Task: tune the pressure until Ga2TeSe (P-6m2) has a density of 5.84 g/cm³, within 0.03 g/cm³. All runs are PET-OMat-S+D3(BJ) in UPET. The available settings are limited to 0, 1, 2, 3 and 4 GPa, and the answer must be sought among these.

At 0 GPa the first run comes out at 5.29 g/cm³. With the value too low and knowing that pressure raises the density, we step over to 2 GPa. That run gives 5.60 g/cm³. A straight line through the last two runs hits the target at about 3.5 GPa. The nearest available setting is 4 GPa, which gives 5.84 g/cm³. That matches 5.84 g/cm³ within the tolerance. Search finished.